Which biaxial strain in the (0001) plane gives Hf5NbC3N3 (P3m1) a mean nearest-neighbour distance of 2.2819 Å, to within 0.0010 Å? Calculations with PBE in VASP are used to find out. Consider only -0.5, 0, +0.5 and +1 %, since runs at any other setting are not possible here.

Start with 0 %. The result is 2.2753 Å.

With the value too low, the next setting is chosen on the side indicated by the fact that stretching a crystal usually moves its atoms apart. This is +1 %, and the result is 2.2847 Å.

From the last two runs, a linear estimate gives +0.70 %. The run at the nearest setting, +0.5 %, yields 2.2799 Å.

The search ends without a setting that meets the target 2.2819 Å. The results for the neighbouring settings +0.5 % and +1 % bracket it, yet both lie outside the tolerance. Setting +0.5 % comes closest, with 2.2799 Å. By linear interpolation, the target would be reached at about +0.71 %.